The goal is to find the share of Sb replaced by Bi that brings the volume per atom of Sb4Te3Se3 (C2/m) to 31.990 Å³, with a tolerance of 0.100 Å³. Each run is an r2SCAN+D3(BJ) calculation in VASP 6.6.1. In this exercise, calculations are limited to 0, 25, 50, 75 and 100 %.

At 75 %, the first calculation gives 31.479 Å³. We are below the target. To find out which direction helps, we run at 25 % as well, which gives 30.398 Å³. The linear estimate from the last two runs is about 99 %. Of the available settings, 100 % is nearest. It gives 32.048 Å³. We are within the tolerance now, so the search stops here after three runs.